Which biaxial strain in the (001) plane puts the isotopically pure lattice thermal conductivity at 300 K of GaP (zinc blende) at 111 W/(m K), allowing 2 W/(m K) either way? Runs with PET-OMat-S in UPET provide the answer. The calculations could be run only at -1, 0, +1 and +2 %.

The first run, at 0 %, gives 106 W/(m K). The result lies below the target. A second run, at -1 %, is needed to find the direction. It yields 118 W/(m K). The search stops here with no setting that fits. Neighbouring settings -1 % and 0 % give results on either side of 111 W/(m K). Neither is within the tolerance. Setting 0 % comes closest, with 106 W/(m K). Linear interpolation puts the target at around -0.4 %.